**Tuning the minimum direct gap of AlGa2N3 (Immm) by strain along [100] under uniaxial stress**

At which strain along [100] under uniaxial stress does AlGa2N3 (Immm) have a minimum direct gap of 1.523 eV? Tolerance 0.009 eV. Runs use PBE in ABINIT 10.8.3. Note on geometry. Relaxed earlier with PBEsol, a different method. We can compute at -3, -2, -1 and 0 % and at no other settings.

Run 1, at 0 %, gives 1.454 eV.

The value from the first run was too low. That run was already at an end of the available settings. So the search moves to the one side left. Next is -2 %, with 1.548 eV.

From a straight line through the last two results: about -1.5 %. Nearest setting, -1 %, gives 1.505 eV.

The search ends here. The results for -2 % and -1 % bracket 1.523 eV, but both miss the tolerance. -1 % comes closest with 1.505 eV. A line through the two results hits 1.523 eV near -1.4 %.